The target is a shear modulus of 43.8 GPa, within 4.0 GPa, among 11 crystals that contain titanium. Calculations with PET-OMat-S in UPET 0.3.1 were done for one candidate at a time.

For each of the candidates, the formation energy is known from previous calculations. These values are given below.

```
candidate,structure,formation energy (eV/atom)
Ti3VWC5,R3m,-0.6369
Hf2Ti5IrSi8,Pm,-0.6926
Ti2TaWSi4,Pmm2,-0.3200
Ti2TaNi6Pt3,Pmm2,-0.5356
TiNbSi2,Immm,-0.4516
NaTiAs,P4/nmm,-0.5973
TiSn3Se2S6,C2,-0.5434
SrTiGa4,P6/mmm,-0.2947
Ti3Mo,Fm-3m,0.0010
TiNb2N3,I4/mmm,-1.2094
TiNbAl2Ru4,Pmm2,-0.3818
```

Among crystals that contain titanium, previous results show that the shear modulus is mostly lower where the formation energy is higher, so the choice was guided by the formation energy.

First, TiNbSi2 was calculated, and the result is 69.0 GPa.

As this is too high, a crystal with a higher formation energy was needed, and SrTiGa4, at -0.2947 eV/atom, gives 31.9 GPa.

A linear estimate based on the last two results suggests a formation energy of about -0.3450 eV/atom. Of the remaining crystals, Ti2TaWSi4 (-0.3200 eV/atom) lies nearest to this, and its result is 46.6 GPa.

The result is within the tolerance of the target, which means this is the crystal being looked for. The search took three runs.